The aim is to find the pressure at which the lattice parameter c of InCuAgSn (Pm) reaches 6.95 Å, within 0.01 Å. Calculations with PET-OMat-S in UPET answer this. Runs were possible only at the settings 0, 0.5, 1 and 2 GPa.

A first calculation at 2 GPa returns 6.86 Å. The value obtained so far is too low. Since pressure usually shortens the lattice parameters, the search moves to 0.5 GPa. This run gives 6.97 Å. The last two runs suggest, on a straight line, a setting of about 0.77 GPa. The closest available choice is 1 GPa, which gives 6.92 Å. The target of 6.95 Å is not reached within the tolerance by any available setting. It lies between the results of the neighbouring settings 0.5 GPa and 1 GPa. The nearer result is 6.97 Å, obtained with 0.5 GPa. A linear estimate places the target at about 0.70 GPa.